Which share of Se replaced by Te yields a formation energy of -0.177 eV/atom (within 0.007 eV/atom) for Ge4Se3S (Pm)? We answer with rVV10 calculations in VASP. The set of possible settings consists of 0, 33.3, 66.7 and 100 % and nothing in between.

We begin with 33.3 %. The result is -0.235 eV/atom. That is too low, and one run does not show which way to go, so we try 0 %. It gives -0.297 eV/atom. A linear estimate puts the target at about 64 %. The closest available setting is 66.7 %, which yields -0.180 eV/atom. That is close enough to the target -0.177 eV/atom, and the search ends. It takes three runs in total.